Finding the share of Se replaced by Te at which the ionisation energy of GeSe (single layer) is 4.30 eV, within 0.01 eV, took several PBE calculations in GPAW, which I describe below. Runs are possible only at 0, 25, 50, 75 and 100 %, so that is the set of settings to choose from.

The first run, at 25 %, gave 4.40 eV.

This was above the target, but with only one run I could not tell which direction to take, so I tried 75 % next and got 4.30 eV. Since this lies within the tolerance, the search was complete after two runs.